This entry searches 15 crystals that contain neodymium for a maximum atomic spin moment of 3.24 μB within 0.02 μB, calculating one candidate at a time by PBE in VASP. From earlier calculations, the candidates have the densities of states near the Fermi level shown here.

| candidate | DOS within 0.2 eV of the Fermi level (states/eV per atom) |
|---|---|
| NdY (R-3m) | 3.602 |
| NdTiSO2 (P4/mmm) | 0.924 |
| NdAlO3 (cubic perovskite) | 1.377 |
| Ba2NdIn (Heusler) | 5.096 |
| NdPdBi (half-Heusler) | 2.119 |
| NdS (rock salt) | 1.842 |
| NdAlSi (I4_1md) | 1.343 |
| LiNdHg2 (Heusler) | 2.099 |
| NdSiGe (Imma) | 1.371 |
| Sr2NdIn (Heusler) | 2.347 |
| NdNiAuSi3 (P-6m2) | 0.974 |
| Ca2NdIn (Heusler) | 2.358 |
| NdCoAuSi3 (P-6m2) | 1.119 |
| LaNd (R-3m) | 2.744 |
| NdO (zinc blende) | 5.960 |

Earlier results for crystals that contain neodymium show that those with a higher density of states near the Fermi level mostly have a larger maximum atomic spin moment, and I use this to guide the choice.

For NdY, the first candidate, the result is 3.28 μB.

Too high. I therefore pick LaNd, whose density of states near the Fermi level is lower at 2.744 states/eV per atom, and obtain 3.29 μB.

Contrary to the rule of thumb, LaNd lands further from the target. The density of states near the Fermi level evidently does not decide everything, and the search goes on. To bring the value down I take Ca2NdIn, whose density of states near the Fermi level of 2.358 states/eV per atom is lower. It yields 3.47 μB.

This goes against the rule: Ca2NdIn lies further from the target than before. So density of states near the Fermi level alone does not settle the matter, and I continue. To bring the value down I take NdTiSO2, whose density of states near the Fermi level of 0.924 states/eV per atom is lower. It yields 3.23 μB.

The search is complete after four runs, since this is the crystal sought.